Our aim was to find a candidate among 13 crystals that contain manganese with a net spin moment per atom within 0.040 μB of 1.253 μB. The calculations were done one crystal at a time in VASP with LAK. Before these calculations, the crystal structures had been relaxed with r2SCAN.

We start from the densities of states near the Fermi level of the candidates, which were calculated before:

| candidate | DOS within 0.2 eV of the Fermi level (states/eV per atom) |
|---|---|
| Sr2MnMoO6 (Fm-3m) | 0.33 |
| Mn4Al5Ni (P4/mmm) | 0.52 |
| Mn4Ga5Ni (P4/mmm) | 0.53 |
| Mn4AsC2Cl (P-6m2) | 0.47 |
| MnPdO2 (R-3m) | 0.45 |
| Mn5Al4Ga (P4/mmm) | 0.48 |
| Mn4In5Ni (P4/mmm) | 0.57 |
| VMnO3 (R3c) | 0.60 |
| MnFeBi2O6 (R-3) | 0.30 |
| Mn4AlInB4 (Cmmm) | 0.37 |
| MnRhAs (P-62m) | 0.58 |
| SrMnAgAs2 (I-4m2) | 0.26 |
| Mn3Ge (Cu3Au type) | 0.78 |

Previous results for crystals that contain manganese suggest that the density of states near the Fermi level and the net spin moment per atom tend to rise together: a higher density of states near the Fermi level mostly means a larger net spin moment per atom. We let this guide our choice.

The first candidate is Mn4Al5Ni, and its net spin moment per atom comes out as 1.112 μB. That falls short of the target. Moving to a higher density of states near the Fermi level, we tried Mn4In5Ni at 0.57 states/eV per atom, which gives 1.497 μB. From a straight line through the last two results, the target lies at a density of states near the Fermi level of about 0.54 states/eV per atom. The nearest candidate left is Mn4Ga5Ni, with 0.53 states/eV per atom, giving 1.232 μB. So this is the crystal we were looking for.